A target density among crystals that contain chlorine

Which of 12 crystals that contain chlorine reaches a density of 3.918 g/cm³, within 0.200 g/cm³, is settled by calculation. With PBEsol in VASP, the candidates are treated one at a time. The table below gives the mean atomic mass of each candidate, which is known beforehand.

```
candidate	structure	mean atomic mass (u)
K2PdBr3Cl	Amm2	65.7
Zn2Hg2Sb2BrCl	P3m1	111.4
KLiMoCl6	F-43m	39.4
BaPbC2S2N2Cl2	Pm	53.2
Na2BrCl	P4/mmm	40.3
Rb3Sb2Cl9	P321	58.5
KS3Cl	R3m	34.1
KH2BrCl2O	Pc	29.7
Sr4H4Br3Cl	I4mm	52.5
Na2AlInCl6	P4/mmm	40.0
Rb2SnBr4Cl2	I4/mmm	75.6
Bi4NClO4	C2/m	94.9
```

In earlier results for crystals that contain chlorine, the crystals whose mean atomic mass is higher mostly have a density that is higher. This trend guides the choice.

Starting with Na2AlInCl6, we find a density of 2.392 g/cm³.

Since the value is too low, the next candidate is Rb3Sb2Cl9, with a higher mean atomic mass of 58.5 u. Its result is 3.040 g/cm³.

A straight line through the last two results puts the target at a mean atomic mass of about 83.6 u. Of the remaining candidates, Rb2SnBr4Cl2 comes nearest, at 75.6 u, and it gives 3.942 g/cm³.

Since the result is within the tolerance, the search has found its crystal.